To identify which of 13 crystals of space group R3m reaches a Drude plasma energy of 3.53 eV within 0.09 eV, the Drude plasma energy is calculated candidate by candidate with r2SCAN as implemented in VASP.

The volume per atom of each candidate, known from earlier calculations, is listed in the following table.

| candidate | volume per atom (Å³) |
|---|---|
| MoSiC2 | 11.620 |
| VWCN | 9.809 |
| WGeC2 | 12.550 |
| In2AsN | 21.492 |
| In2SbN | 24.123 |
| VWPC | 12.110 |
| TaSiC2 | 12.284 |
| Hf2PC | 19.311 |
| AlInSbN | 21.651 |
| VWCS | 12.321 |
| Hf2CN | 15.091 |
| TiMoC | 12.729 |
| NbSiC2 | 12.293 |

Earlier results indicate that, within crystals of space group R3m, the Drude plasma energy mostly falls as the volume per atom rises: those with a larger volume per atom have a lower Drude plasma energy. The search was directed on this basis.

The first crystal examined is VWCS, and its Drude plasma energy is 5.00 eV.

The result lies above the target. Accordingly, Hf2PC, whose volume per atom of 19.311 Å³ is larger, is calculated next and gives 3.58 eV.

This crystal meets the target within the tolerance and is thus the one being looked for.